The pressure at which FePt3 (P4/mmm) reaches a desired change in volume per atom

To find where the change in volume per atom of FePt3 (P4/mmm) comes to -2.1 %, within 0.1 %, we vary the pressure and calculate each setting with MEAM in LAMMPS 22 Jul 2025. We can compute the crystal only at 1.5, 3, 4.5 and 6 GPa.

At 1.5 GPa, the calculation returns -0.6 %.
The search starts at an extreme setting, and the value there is too high. That leaves only one direction to go. Setting 4.5 GPa comes next and yields -1.6 %.
A linear estimate places the target around 6.0 GPa. We take the nearest setting, 6 GPa, and obtain -2.1 %.
This result lies close enough to the target of -2.1 %, and the search ends after three runs.